We are looking for a crystal among 12 crystals that contain magnesium whose formation energy is −0.56 eV/atom to within 0.04 eV/atom. The formation energy is calculated for one candidate after another, using vdW-DF-cx in SIESTA 5.4.2. Before starting, it helps to look at the volume per atom of the candidates, which earlier calculations have already provided.

```
candidate	volume per atom (Å³)
Mg2HgSn2S5 (I4/mmm)	21.4
MgCd2SeS2 (P3m1)	25.9
Mg2PI (R3m)	30.5
Mg2PBr (R3m)	27.9
Mg5SeS4 (R3m)	24.1
MgCuSeS (P3m1)	22.2
BaMgAsF (P4/nmm)	23.1
Mg3Zn2Cd3S8 (C2/m)	18.3
MgZnSe2 (P3m1)	25.2
Mg2Co3O5 (I-4m2)	11.4
Mg2ZnCdTe4 (Cm)	33.3
CaMg2Sn2S5 (I4/mmm)	21.9
```

Our choice was guided by earlier results for crystals that contain magnesium, which show that those with a larger volume per atom mostly also have a higher formation energy.

The calculation for Mg5SeS4, the first candidate, gives −1.55 eV/atom. This is too low, so we next take a crystal with a larger volume per atom: Mg2ZnCdTe4, whose volume per atom is 33.3 Å³. It gives −0.57 eV/atom. This is the crystal we were looking for, so the search ends here after two runs.